### Selecting from crystals of space group P4mm by mean nearest-neighbour distance

We searched 13 crystals of space group P4mm for a mean nearest-neighbour distance of 2.5136 Å within 0.0200 Å, calculating one candidate at a time with PBEsol in VASP 6.6.1. Known values of the mean atomic mass for the candidates:

| candidate | mean atomic mass (u) |
|---|---|
| Al3Ni2Au3 | 98.7 |
| FeNiHgPb | 130.6 |
| Li2Ag2TeSe | 72.7 |
| Al3NiCuRh | 51.0 |
| TiCuAgW | 100.8 |
| MnFe2Ni5Pt4 | 103.4 |
| CaZrPb2O6 | 64.2 |
| Ti2Ta2Al5Ni | 65.1 |
| ZnSn2Pb3Te6 | 140.8 |
| Al3CuPtIr | 88.6 |
| Na2Cu2TeSe | 63.3 |
| LaYAu2Bi4 | 182.2 |
| AlNiCuMo | 61.3 |

Earlier results for crystals of space group P4mm show that those with a higher mean atomic mass mostly have a larger mean nearest-neighbour distance, which guides the choice.

The first candidate is Al3Ni2Au3, with a mean nearest-neighbour distance of 2.5603 Å. Too high. Next is Li2Ag2TeSe, with the lower mean atomic mass of 72.7 u, giving 2.7303 Å. The result for Li2Ag2TeSe went against the expected trend, so factors besides the mean atomic mass matter. The search goes on. Since the value is too high, we pick Al3NiCuRh with its lower mean atomic mass (51.0 u) and obtain 2.5246 Å. The result is within tolerance, so this is the crystal sought, and the search ends after three runs.